Among 12 crystals of four elements, a crystal is sought whose formation energy equals -0.775 eV/atom to within 0.030 eV/atom. Candidates are calculated one after the other with PBEsol in the unnamed code.

The following table lists the mean nearest-neighbour distance of the candidates, taken from earlier calculations.

| candidate | structure | mean nearest-neighbour distance (Å) |
|---|---|---|
| HfTiPb2O6 | P4mm | 2.039 |
| Zn3Ge2As2O2 | I4/mmm | 2.330 |
| AlGaAg2S4 | I-4 | 2.328 |
| HfNbSiC | P4/mmm | 2.422 |
| LiTaInP3 | Ama2 | 2.445 |
| SiBPN4 | R3 | 1.498 |
| MnFe2Pd8Pt | Pmm2 | 2.693 |
| GaIn4Sb3As2 | Cm | 2.650 |
| Nb2VCN2 | I4mm | 2.092 |
| EuAlPtGe2 | Imm2 | 2.586 |
| TiTaNb2C4 | P2/m | 2.195 |
| TiNiSi2Ge2 | C2 | 2.522 |

The choice is guided by earlier results for crystals of four elements, in which those with a larger mean nearest-neighbour distance mostly also have a higher formation energy.

A first calculation for Nb2VCN2 yields -0.941 eV/atom.

This is too low, so a crystal with a larger mean nearest-neighbour distance is taken next: TiTaNb2C4, whose mean nearest-neighbour distance is 2.195 Å. It gives -0.751 eV/atom.

The search is complete, since this crystal meets the target, -0.775 eV/atom.